### Locating a target maximum zone-centre phonon frequency without LO shift among crystals that contain indium

For a set of 11 crystals that contain indium, a candidate with a maximum zone-centre phonon frequency without LO shift of 365.0 cm⁻¹, within 20.0 cm⁻¹, was sought. The calculations were performed with UPET and PET-OMat-S, one candidate at a time. Earlier calculations provide the volume per atom for every candidate. These values are given below.

| candidate | structure | volume per atom (Å³) |
|---|---|---|
| AlInAsP | R3m | 24.905 |
| GaInSb2 | P4/mmm | 26.721 |
| GaInCu2O4 | P-3m1 | 12.816 |
| YGaIn2O6 | P-6m2 | 13.564 |
| Ga4In3Sb7 | R3m | 32.840 |
| In4BSb5 | Cm | 32.094 |
| ScAl2InN4 | R3m | 10.342 |
| In4SbAsP2 | Cm | 29.644 |
| MnIn2FeO6 | R3 | 11.793 |
| Li4InAuGe2 | R-3m | 16.236 |
| In2Ni3Pd | P-6m2 | 16.568 |

Candidates were selected with the help of earlier results for crystals that contain indium, which show that a larger volume per atom mostly coincides with a lower maximum zone-centre phonon frequency without LO shift. Initially, Ga4In3Sb7 was calculated, and its maximum zone-centre phonon frequency without LO shift was found to be 203.6 cm⁻¹. As the value was too low, GaInSb2 was taken next because of its smaller volume per atom of 26.721 Å³. A value of 145.5 cm⁻¹ was obtained. The result for GaInSb2 moved away from the target, contrary to the rule of thumb, which indicates that the volume per atom is not the only factor. The search was nevertheless continued. A crystal with a smaller volume per atom was required, since the result was too low. For In2Ni3Pd, with 16.568 Å³, the calculation yielded 273.7 cm⁻¹. Since the value fell short of the target, GaInCu2O4, with a smaller volume per atom of 12.816 Å³, was calculated next, yielding 689.6 cm⁻¹. Fitting a straight line to the last two results pointed to a volume per atom of about 15.744 Å³. Next was Li4InAuGe2, with 16.236 Å³, the nearest available. Result: 347.2 cm⁻¹. With 347.2 cm⁻¹, Li4InAuGe2 satisfies the target of 365.0 cm⁻¹, and the search was concluded after five runs.